Finding the pressure at which Zn3HgS4 (Pm) has a desired mean nearest-neighbour distance

Using LAMMPS with Stillinger-Weber, we searched for the pressure that brought the mean nearest-neighbour distance of Zn3HgS4 (Pm) to 2.350 Å, within a tolerance of 0.002 Å. Only the settings 0, 1.5, 3, 4.5 and 6 GPa were available for the calculations.

We started at 0 GPa and obtained 2.363 Å. It is known that pressure usually brings the atoms closer together. As the current value was too high, 3 GPa was tried next and yielded 2.341 Å. Drawing a straight line through the last two points gave an estimate of about 1.8 GPa. The nearest available setting was 1.5 GPa, which gave 2.351 Å. The result was accordingly accepted as matching the target of 2.350 Å, and the search was stopped.